# Finding the biaxial strain in the (001) plane that gives AlB2PN2 (Cm) a chosen in-plane stress

At which biaxial strain in the (001) plane does the in-plane stress of AlB2PN2 (Cm) reach −1.12 GPa, within 0.20 GPa? Calculations with r2SCAN+D3(BJ) in VASP 6.6.1 answer this. Calculations are available only at the following settings: -1, -0.5, +0.5 and +1 %.

At +0.5 %, the first calculation gives 1.13 GPa. The value so far is too high. Since more stretching needs more tensile stress, the next setting should lie on the side this indicates, so we try −1 %. It gives −2.33 GPa. A straight line through the last two runs reaches the target at about −0.48 %. The nearest available setting is −0.5 %, which gives −1.14 GPa. The result lies within the tolerance, so no further runs are needed.